Target volume per atom for BeGeS3 (R3m): search over biaxial strain in the (0001) plane

For BeGeS3 (R3m), the biaxial strain in the (0001) plane giving a volume per atom of 18.57 Å³ within 0.04 Å³ is located by calculations with PET-MAD-S 1.6+D3(BJ) in UPET 0.3.1. Calculations are available only at the following settings: -2.4, -1.6, -0.8 and 0 %.

A first calculation at 0 % gives 19.15 Å³.
It is known that stretching a crystal usually gives it more volume. As the value was too high, the search moved to -1.6 %, and the result was 18.60 Å³.
This is within the tolerance, and the search was stopped after two runs.